**Selecting from crystals that contain sulfur by their minimum direct gaps**

The target is a minimum direct gap of 1.18 eV, with a tolerance of 0.10 eV, and the candidates are 11 crystals that contain sulfur. Their minimum direct gap is calculated one by one with HSE06@PBE in GPAW 26.7.0. The crystal structures were not relaxed with the method used for the properties but, in a preceding step, with PBEsol.

Each candidate's mean atomic mass is known from the outset and is listed below.

```
candidate   structure  mean atomic mass (u)
Rb8GeSnS8       F-43m                  62.9
Cd5PbSe3S3         Cm                  91.9
BaPbS2           R-3m                 102.2
HgPbSeS           R3m                 129.7
Zn4SnS6            Cc                  52.1
Ge6Te2Se3S         Pm                  80.0
MgZn3S4          P3m1                  43.6
BaHfS3           P4mm                  82.4
Mg3HgSe2S2       P3m1                  61.9
SnS2           P6_222                  60.9
Pb2SeS           Pmmn                 131.4
```

Earlier results for crystals that contain sulfur indicate that a higher mean atomic mass mostly goes together with a smaller minimum direct gap. The choice of candidates was based on this.

Starting with Cd5PbSe3S3, the calculated minimum direct gap is 2.09 eV.

With the result too high, HgPbSeS is chosen next for its higher mean atomic mass of 129.7 u. It gives 1.24 eV.

At 1.24 eV, HgPbSeS falls within the tolerance, and it is taken as the answer. In all, two runs were needed.